Biaxial strain in its plane as a control parameter for the band gap of SnSe (single layer)

For SnSe (single layer), the biaxial strain in its plane is sought at which the band gap comes to 0.94 eV, with a tolerance of 0.02 eV. Each run is a PBE calculation in Quantum ESPRESSO. Calculations are available only at -2, -1, 0, +1 and +2 %.

Beginning at −1 %, the calculation returns 0.80 eV. The result lies below the target. To find out which way to move, a second run is made at +1 %, giving 1.06 eV. A straight line through the last two runs reaches the target at about +0.1 %. The nearest available setting is 0 %, which gives 0.95 eV. The result is close enough to 0.94 eV to lie within the tolerance, so the search stops here.